Calculations with SCAN in VASP 6.6.1 are used to search 12 crystals of space group R3m that contain silicon for one with a density of states near the Fermi level of 0.61 states/eV per atom, within 0.02 states/eV per atom. Only one candidate is calculated at a time. The crystal structures had been relaxed with r2SCAN before these calculations were made. Values of mean atomic mass, already available for all candidates, are listed here.

```
candidate    mean atomic mass (u)
Ta2Si3Ge3C2                 68.81
Zr2Si3Ge3C2                 50.86
TiTaSiC                     67.23
Si9C                        26.48
HfTiSiC                     66.61
Si8GeC                      30.93
TaAlSiC                     62.01
CoNiPt2Si2                  93.99
HfTaSiC                     99.88
Si3Ge3Pb2C2                 74.06
Si2Ge3Sn2C                  65.44
HfNbSiC                     77.87
```

Among crystals of space group R3m that contain silicon, a higher mean atomic mass has mostly been found to go with a higher density of states near the Fermi level. The choice of candidates is guided accordingly.

1. The first candidate is HfTiSiC, and its density of states near the Fermi level is found to be 0.38 states/eV per atom.
2. The value lies below the target. A candidate with a higher mean atomic mass is therefore needed, and CoNiPt2Si2, with 93.99 u, is calculated, giving 0.60 states/eV per atom.

This crystal meets the target within the tolerance, and no further candidates are examined after two runs.